# Share of Se replaced by S required for a specified density in YCuSeO (P4/nmm)

This memo records a search for the share of Se replaced by S at which YCuSeO (P4/nmm) has a density of 6.25 g/cm³, within 0.04 g/cm³, using HSE06 in the unnamed code. The accessible settings are limited to 0, 25, 50, 75 and 100 %.

Starting at 50 %, the calculation gives 5.85 g/cm³. Since the result falls short of the target and a single point gives no direction, a probe at 25 % follows. It returns 6.05 g/cm³.

Continuing in the same direction, the run at 0 % gives 6.23 g/cm³. The target of 6.25 g/cm³ is met within tolerance, and the search stops here.